Finding the strain along [010] under uniaxial stress that gives SiGeSn2O8 (Cmmm) a chosen volume per atom

The question here is at which strain along [010] under uniaxial stress the volume per atom of SiGeSn2O8 (Cmmm) reaches 10.599 Å³, to within 0.010 Å³. We answer it with SevenNet-l3i5+D3(BJ) calculations in SevenNet 0.13.0. The available settings are -0.75, 0, +0.75 and +1.5 %. Any answer therefore has to be one of these values.

A first run at 0 % returns 10.472 Å³.

The result so far is too low. Since stretching a crystal usually gives it more volume, the next setting should lie on the side that corrects this, so we ran +0.75 %, which gave 10.537 Å³.

The last two runs define a straight line, and it meets the target at about +1.47 %. Since +1.5 % is the nearest setting we can use, we run there and find 10.603 Å³.

This meets the target within the tolerance, and the search stops here. All together, three runs were made.